Find the pressure at which BP (wurtzite) has a Young's modulus of 429 GPa, within 3 GPa. The runs use PBEsol in Quantum ESPRESSO 7.5. Only the settings 0, 4, 8 and 16 GPa can be used for runs.

Run 1, at 0 GPa, gives 372 GPa. An end setting was used first and its value is too low. Only one side is left to search, and 8 GPa comes next, with 402 GPa. A straight line through the last two runs reaches the target at about 15.2 GPa. The nearest available setting is 16 GPa, which gives 428 GPa. This lies within the tolerance, so the search ends after three runs.